# GaN (wurtzite): finding the uniaxial strain along z that gives the wanted band gap

This report tracks a search: we vary the uniaxial strain along z for GaN (wurtzite) until its band gap reaches 2.19 eV within 0.01 eV, calculating with LDA in the unnamed plane-wave code. At present the workflow accepts just the settings -3, -2.4, -1.8, -1.2, -0.6 and 0 %.

We start at 0 % and get 2.13 eV. Because the first run starts at the end of the available range and falls short of the target, the search continues only on the remaining side. Setting −1.8 % follows and yields 2.26 eV. The last two runs define a straight line that meets the target at roughly −0.83 %. We take −0.6 %, the nearest available setting, and obtain 2.19 eV. The result matches 2.19 eV within the tolerance, and the search stops after three runs.